The lattice parameter c of SrMnSn (P4/nmm) as a function of pressure

The goal is a lattice parameter c of 7.6627 Å for SrMnSn (P4/nmm), within 0.0090 Å. We vary the pressure and calculate with GAM in VASP 6.6.1. Calculations are available only at 0, 0.5, 1, 1.5 and 2 GPa.

Run one uses 0 GPa and gives 7.7575 Å.

So far the value is too high. The next setting is 1 GPa, chosen because pressure usually shortens the lattice parameters. It gives 7.6585 Å.

The result lies within the tolerance. The search ends after two runs.